## Setting the volume per atom of LaSb2As3 (P-6m2) by means of biaxial strain in the (10-10) plane

The volume per atom of LaSb2As3 (P-6m2) depends on the biaxial strain in the (10-10) plane. The aim is a value of 27.27 Å³, within 0.03 Å³. The runs use PBE in VASP 6.6.1. Calculations are available only at -0.75, 0, +0.75 and +1.5 %.

The starting point is 0 %. There the value is 26.85 Å³. A result that is too low calls for a change of setting. The change is chosen because stretching a crystal usually gives it more volume. +1.5 % is taken next. It yields 27.25 Å³. The target of 27.27 Å³ is reached within the tolerance. The search ends after two runs.